This section determines, by SevenNet-l3i5 calculations in SevenNet, the strain along [001] under uniaxial stress that brings the transverse strain of LaYAl2O6 (P4/mmm) to -0.48 % with a tolerance of 0.05 %. The set of permitted settings is limited to -1.6, -0.8, +0.8 and +1.6 %, and any run must use one of these.

Starting at +0.8 % yields -0.23 %. It is known that a crystal that is stretched in one direction usually shrinks across it. With the present value too high, the search therefore moves to +1.6 %, which returns -0.46 %. This falls within tolerance, so the search is complete after two runs.